To find which of 8 crystals that contain strontium has a formation energy of -0.86 eV/atom within 0.07 eV/atom, calculations with PBE+D3 in VASP 6.6.1 were carried out candidate by candidate. Known values of mean atomic mass for the candidates are given in the table.

| candidate | mean atomic mass (u) |
|---|---|
| SrBiS2F (P4/nmm) | 75.9 |
| Sr6SnPbO2 (P4/mmm) | 88.4 |
| Sr2HgP2 (Ibam) | 87.6 |
| Sr3Hg (Fm-3m) | 115.9 |
| Sr3Cd (Fm-3m) | 93.8 |
| SrLa2Cu2O6 (I4/mmm) | 53.5 |
| Sr3In (Fm-3m) | 94.4 |
| Sr2ZnP2 (Ibam) | 60.5 |

In the search, use was made of the tendency, seen in earlier results for crystals that contain strontium, of a higher mean atomic mass to go mostly with a higher formation energy.

A value of -2.32 eV/atom was obtained for the first candidate, SrLa2Cu2O6. Too low a result led to the choice of a crystal with a higher mean atomic mass, namely Sr3Cd (93.8 u), which yielded -0.03 eV/atom. A straight line through the last two results indicates a mean atomic mass near 79.2 u. Among those left, SrBiS2F (75.9 u) is nearest and gave -1.88 eV/atom. By a linear estimate from the two latest results, the target corresponds to a mean atomic mass of about 85.8 u. The closest remaining candidate, Sr2HgP2 at 87.6 u, yielded -0.77 eV/atom. A mean atomic mass between 75.9 u and 87.6 u was indicated for the wanted crystal by the results obtained so far and by the rule that guided the search. No remaining candidate has a mean atomic mass within that range, and the search was concluded with no crystal found after four runs. The closest value among the crystals examined was -0.77 eV/atom, for Sr2HgP2.